At what biaxial strain in the (10-10) plane does the volume per atom of Ni6Si2B (P-62m) come to 9.813 Å³, give or take 0.010 Å³? This search answers the question with LDA calculations run in SIESTA. Runs are available at -0.8, 0, +0.8 and +1.6 % and at no other settings.

We begin at -0.8 % and obtain 9.662 Å³. The value obtained so far is too low. Since stretching a crystal usually gives it more volume, the next run uses 0 %, which gives 9.734 Å³. A straight line through the last two runs reaches the target at about +0.88 %. The nearest available setting is +0.8 %, which gives 9.806 Å³. This is within the tolerance, so the search is complete.